Task: find the pressure at which the band gap of MgAlInO4 (R3m) reaches 4.196 eV within 0.010 eV, using HSE06 calculations in the unnamed code. Structures: relaxed with PBE before these calculations. Runs can be made at 0, 1.5, 3 and 4.5 GPa only.

The run at 0 GPa comes out at 4.058 eV.

With the extreme setting the value is too low, which leaves settings on one side only. 1.5 GPa comes next and gives 4.126 eV.

The last two runs, joined by a straight line, point to about 3.0 GPa. At 3 GPa, the closest available, the result is 4.193 eV.

This lies within the tolerance. Done after three runs.